Pressure needed for a given lattice parameter a of CoNi (P4/mmm)

The question is at which pressure the lattice parameter a of CoNi (P4/mmm) reaches 2.3809 Å, within 0.0020 Å. Calculations with PBEsol in Quantum ESPRESSO answer it. Runs are available only at 0, 5, 10 and 15 GPa.

The first setting is 0 GPa. It gives 2.4269 Å.

So far the result is too high. Because pressure usually shortens the lattice parameters, the search moved to 5 GPa. That run gave 2.4104 Å.

A straight line through the last two results meets the target near 13.9 GPa. The run at 15 GPa gives 2.3808 Å.

No further runs are needed. The tolerance is met.